For ScAlO3 (R3m), the question is which strain along [11-20] under uniaxial stress gives a volume per atom of 10.229 Å³, within 0.006 Å³. Calculations with rigid-ion Morse, run in LAMMPS 22 Jul 2025, are used to answer it. The data set covers the settings -2, -1, 0, +1 and +2 % and no others.

The first run, at 0 %, gives 10.294 Å³. Because stretching a crystal usually gives it more volume, a result that is too high tells us which side to search on. The next run uses -1 % and gives 10.262 Å³.

Drawing a straight line through the last two points gives about -2.0 % for the target. The nearest setting we can use is -2 %. It gives 10.227 Å³. Since this lies within the tolerance, the search is finished.